**Search for a given volume per atom among crystals that contain magnesium**

Among 13 crystals that contain magnesium, one is sought whose volume per atom equals 24.01 Å³, to within 0.80 Å³. Candidates are calculated one after another with PBEsol, using VASP.

The table below gives the mean atomic mass, known in advance, for every candidate.

| candidate | mean atomic mass (u) |
|---|---|
| Mg2AlCuTe4 (I-42m) | 81.19 |
| Mg2Cu (P6_222) | 37.39 |
| MgBeSe2 (P3m1) | 47.81 |
| Mg2CdSe2S (Imm2) | 58.50 |
| MgCuP (P4/nmm) | 39.61 |
| MgSn3 (Cmmm) | 95.11 |
| CaMgFeH6 (F-43m) | 14.03 |
| SrCa3Mg8 (P3m1) | 33.52 |
| MgCo (WC type) | 41.62 |
| MgCd2S3 (Pmn2_1) | 57.55 |
| Mg8SiPb3 (Pm-3m) | 70.34 |
| Mg5HgTe4Se2 (P3m1) | 82.54 |
| MgNi2O3 (P-3m1) | 31.61 |

Prior results for crystals that contain magnesium suggest that the volume per atom is mostly larger where the mean atomic mass is higher, and the search makes use of this relation.

The first candidate is Mg5HgTe4Se2, and its volume per atom comes out at 31.28 Å³. The value lies above the target. The next candidate is therefore Mg2CdSe2S, with a lower mean atomic mass of 58.50 u, and its calculation yields 25.60 Å³. According to a straight line through the two most recent results, the target corresponds to a mean atomic mass of about 51.77 u. The candidate closest to this value is MgBeSe2, with 47.81 u, and it produces 21.33 Å³. A linear estimate from the last two results puts the target near a mean atomic mass of 54.52 u. Of the candidates still available, MgCd2S3, at 57.55 u, is closest, and its calculation yields 24.01 Å³. This crystal is therefore the one sought, and the search concludes.